A crystal with a set shear modulus, sought among crystals with the antifluorite structure

The 10 candidates are crystals with the antifluorite structure, and the aim is a shear modulus of 50.2 GPa within 2.0 GPa. Calculations use MACE-MPA-0 in MACE 0.3.16, one candidate per run. The candidates and their mean nearest-neighbour distance, taken from earlier calculations:

<table>
<tr><th>candidate</th><th>mean nearest-neighbour distance (Å)</th></tr>
<tr><td>Ni2Si</td><td>2.31</td></tr>
<tr><td>Ga2Pt</td><td>2.60</td></tr>
<tr><td>Co2B</td><td>2.10</td></tr>
<tr><td>Cd2Pt</td><td>2.79</td></tr>
<tr><td>Li2O</td><td>2.02</td></tr>
<tr><td>Al2Ru</td><td>2.54</td></tr>
<tr><td>Al2Pt</td><td>2.57</td></tr>
<tr><td>Li2S</td><td>2.48</td></tr>
<tr><td>Co2P</td><td>2.23</td></tr>
<tr><td>Mg2Pt</td><td>2.71</td></tr>
</table>

Previous results for crystals with the antifluorite structure indicate that a larger mean nearest-neighbour distance mostly comes with a lower shear modulus. Candidates were chosen with this in mind.

1. Ga2Pt is calculated first. Its shear modulus comes out as 16.6 GPa.
2. Too low. Next comes Co2P, whose mean nearest-neighbour distance is smaller (2.23 Å). Result: 100.6 GPa.
3. A linear estimate from the last two results places the target near a mean nearest-neighbour distance of 2.45 Å. The closest remaining candidate, Li2S at 2.48 Å, gives 31.6 GPa.
4. Since the last value falls short of the target, a candidate with a smaller mean nearest-neighbour distance is chosen. Ni2Si (2.31 Å) gives 50.0 GPa.

This crystal is the one sought, and the search ends.